### Dependence of the density of MgZn4S5 (R3m) on biaxial strain in the (0001) plane

The question addressed here is at which biaxial strain in the (0001) plane the density of MgZn4S5 (R3m) comes to 3.65 g/cm³ within 0.01 g/cm³. Calculations with PBE in the unnamed code provide the answer. Calculations are available only at the settings -1.5, 0, +1.5 and +3 %.

The opening run is made at +1.5 % and gives 3.50 g/cm³. It is known that stretching a crystal usually lowers its density. As the result so far is too low, the search moves to -1.5 %, where the value is 3.65 g/cm³. The target of 3.65 g/cm³ is thereby met within the tolerance, and the search ends after two runs.